Which of 13 crystals of three elements has a band gap of 2.95 eV, within 0.30 eV? The band gap is determined for one candidate at a time with GPAW 26.7.0 using HSE06@PBE. All crystals were first relaxed at the PBEsol level, and these structures were then used throughout.

The mean atomic mass of every candidate is already known and is listed in the following table.

```
candidate  structure  mean atomic mass (u)
Na2Cd3S4       P-43m                 56.83
RbAlF4        P4/mbm                 31.41
YTaO4          I-4m2                 55.64
NaAgBr2         R-3m                 72.67
SrAl2Te4        I422                 93.14
Mg2Te3O8        C2/c                 43.03
Cs2BrCl       P4/mmm                 95.29
BeCdF4          Cmmm                 32.90
MgZn3Te4        P3m1                 91.36
Zn2CdSe3       I-4m2                 80.01
ZnGeP2         I-42d                 49.99
Li6MgCl8       Fm-3m                 23.30
LiYF4         I4_1/a                 28.64
```

The choice of candidates was guided by earlier results for crystals of three elements, in which a higher mean atomic mass is mostly accompanied by a smaller band gap.

Calculated first, BeCdF4 has a band gap of 5.97 eV. As the result exceeds the target, the search turns to a crystal with a higher mean atomic mass, namely Na2Cd3S4 (56.83 u), and obtains 2.35 eV. On a linear estimate from the two latest results, the target corresponds to a mean atomic mass of roughly 52.86 u, so YTaO4 (55.64 u), the closest of those left, is calculated next and yields 4.44 eV. Taken together, the results obtained so far and the rule that guided the search place the desired crystal at a mean atomic mass between 55.64 u and 56.83 u, yet none of the untried candidates falls within that window. The closest value came from Na2Cd3S4, at 2.35 eV.